Finding the share of Sc replaced by In that gives ScN (rock salt) a chosen density

At which share of Sc replaced by In does the density of ScN (rock salt) reach 8.517 g/cm³, to within 0.200 g/cm³? We answer this with PET-OMAD-S calculations in UPET. Runs are possible only at the following settings: 0, 25, 50, 75 and 100 %.

The search begins with a run at 50 %, which gives 6.542 g/cm³.

We are below the target and cannot yet tell which way to move, so we run at 100 %. The result is 8.502 g/cm³. That is within the tolerance, which ends the search after two runs.